## Finding the shear strain between [010] and [100] that gives Cu3Sn (Pmmn) a desired mean nearest-neighbour distance

For Cu3Sn (Pmmn), we searched for the shear strain between [010] and [100] that brings the mean nearest-neighbour distance to 2.595 Å, allowing a deviation of 0.001 Å, using PBEsol as implemented in VASP. Runs are available at 0, +1.5, +3 and +4.5 % and at no other settings.

Our first calculation was done at 0 %. It yields 2.599 Å. Because the first run was already at a limit of the range and came out too high, the remaining choices all fall on one side. +3 % was next in line and produced 2.592 Å. The linear estimate based on the last two runs is about +1.7 %. Running at +1.5 %, the nearest setting on offer, gives 2.595 Å. That result lies within the tolerance, and no further runs were needed. The search took three runs in total.

The following table brings together each of these runs in the order they were made.

```
strain (%)  mean nearest-neighbour distance (Å)
0                                         2.599
3                                         2.592
1.5                                       2.595
```